For CoNiCu (C2), the goal is a mean nearest-neighbour distance of 2.411 Å within 0.003 Å, and the biaxial strain in the (010) plane that gives it is sought through MACE-MPA-0 calculations in MACE. The available settings were limited to -4.5, -3, -1.5 and 0 %.

The search begins at 0 %, with a result of 2.478 Å.

It is known that stretching a crystal usually moves its atoms apart. With the current value too high, this points to −1.5 %, and the result there is 2.457 Å.

Drawing a straight line through the last two results puts the target at about −4.8 %. Of the available settings, −4.5 % is nearest, and it gives 2.409 Å.

This is within the tolerance, and the search ends after three runs.